Among 10 crystals that contain magnesium, the aim is a bulk modulus of 62 GPa (tolerance 2 GPa). Candidates are calculated one by one using PET-OMat-S in UPET 0.3.1. The table lists the volume per atom for every candidate, taken from previous calculations.

| candidate | structure | volume per atom (Å³) |
|---|---|---|
| Mg2Zn2TeSe3 | Fmm2 | 26.85 |
| KMgAs | P6_3mc | 33.59 |
| Ca3LiMgB3N6 | R-3m | 12.25 |
| Mg8Te3Se4S | P3m1 | 29.09 |
| MgCd3HgS5 | R3m | 25.69 |
| CaMgGaAgSe4 | I-4 | 28.41 |
| Mg3Te2Se | P-3m1 | 24.71 |
| MgAg | CsCl type | 18.53 |
| Mg4N | Pm-3m | 17.16 |
| MgZnTe2O8 | P2 | 11.58 |

Among crystals that contain magnesium, previous calculations indicate that those with a larger volume per atom tend to have a lower bulk modulus. The search uses this trend.

Starting with Mg2Zn2TeSe3, we obtain a bulk modulus of 46 GPa.

The result falls short of the target. We turn to Mg3Te2Se, whose volume per atom is smaller at 24.71 Å³, and obtain 50 GPa.

A straight line through the last two results puts the target at a volume per atom of about 18.29 Å³. Of the remaining candidates, MgAg comes nearest (18.53 Å³) and gives 62 GPa.

With the target of 62 GPa met, this crystal is the one sought, found after three runs.